## Searching films that contain nickel for a given density of states near the Fermi level

Here the aim is to find, among 13 films that contain nickel, one with a density of states near the Fermi level of 0.28 states/eV per atom, within 0.03 states/eV per atom. The calculations use PBEsol in GPAW and cover one candidate at a time. Below, the mean nearest-neighbour distance of each candidate is given. All values stem from earlier calculations.

| candidate | crystal structure | film | mean nearest-neighbour distance (Å) |
|---|---|---|---|
| NiPdSi2(010) | P2_1/m | 10.2 Å | 2.29 |
| TiNiSi2(001) | Pmmn | 4.8 Å | 2.36 |
| CoNi(11-20) | R-3m | 3.7 Å | 2.32 |
| Mg3Ni2O5(001) | – | 10 Å, Ni at the surface | 2.07 |
| GaNi2As(100) | Pmn2_1 | 5.1 Å | 2.31 |
| CoNiSi3Ge(11-20) | R3m | 7.6 Å | 2.32 |
| CoNi2PtSi4(001) | P2_1/m | 7.7 Å | 2.31 |
| NiGe(001) | Pnma | 8.6 Å | 2.33 |
| NiPtGe2(010) | P2_1/m | 3.6 Å | 2.41 |
| VNi2(001) | Immm | 18.8 Å | 2.48 |
| Al2CoNi(110) | P4/mmm | 4.0 Å | 2.46 |
| Ni2Mo(001) | Immm | 11.4 Å | 2.51 |
| MnNi2Sb(110) | Heusler | 6.3 Å | 2.52 |

The choice is guided by earlier results. For films that contain nickel, those with a larger mean nearest-neighbour distance mostly show a higher density of states near the Fermi level.

First, Al2CoNi(110) is calculated. The result is 0.85 states/eV per atom.

This lies above the target. A crystal with a smaller mean nearest-neighbour distance is tried next: NiPdSi2(010), at 2.29 Å. The result is 0.37 states/eV per atom.

The result is too high. The next candidate is Mg3Ni2O5(001), with a smaller mean nearest-neighbour distance of 2.07 Å. It gives 0.26 states/eV per atom.

This crystal is the one sought. The search took three runs.